Which of 13 crystals that contain gallium has a Grüneisen parameter of 1.7, within 0.1? The Grüneisen parameter is calculated with PBEsol in VASP, one candidate at a time.

Earlier calculations give the following values of shear modulus for the candidates:

```
candidate,structure,shear modulus (GPa)
AlGaIn2N4,P-42m,76.0
AlGa2As3,P3m1,41.9
AlGa2SbP2,I-4m2,41.0
GaInN2,R3m,70.2
ScGaAsP,R3m,8.6
GaInCu2Se4,I-4,25.9
GaIn3As4,P-43m,28.5
Ga2InAs3,Imm2,35.9
Ta3Ga2,P4/mbm,120.1
ScGaCu2,Heusler,43.3
Sc2GaN3,P-3m1,116.6
GaP,wurtzite,52.5
AlGa2InP4,P-42m,44.2
```

Earlier results for crystals that contain gallium show that a higher shear modulus mostly goes with a larger Grüneisen parameter. This guides the choice among the candidates.

GaIn3As4 comes first and gives 0.7.

To bring the value up, AlGaIn2N4 with a higher shear modulus (76.0 GPa) is calculated next: 0.8.

Since the value is too low, the search moves to a higher shear modulus: Ta3Ga2 (120.1 GPa), giving 1.7.

The value falls inside the tolerance, so the search stops with this crystal.